Adjusting strain along [110] under uniaxial stress to reach a target volume per atom for TiCoSb (half-Heusler)

To identify the strain along [110] under uniaxial stress giving a volume per atom of 15.976 Å³ (tolerance 0.020 Å³) for TiCoSb (half-Heusler), we performed LDA calculations in SIESTA at several settings. Runs are available at -2.4, -1.2, 0, +1.2 and +2.4 % and at no other settings.

A calculation at 0 % gives a value of 16.116 Å³. The current value is too high. As stretching a crystal usually gives it more volume, the appropriate next setting is -1.2 %, and this yields 16.035 Å³. From the last two runs, a linear estimate puts the target at approximately -2.1 %. At -2.4 %, the closest available setting, the value is 15.971 Å³. This meets the target of 15.976 Å³: at -2.4 %, the value is 15.971 Å³. In total, three runs were required.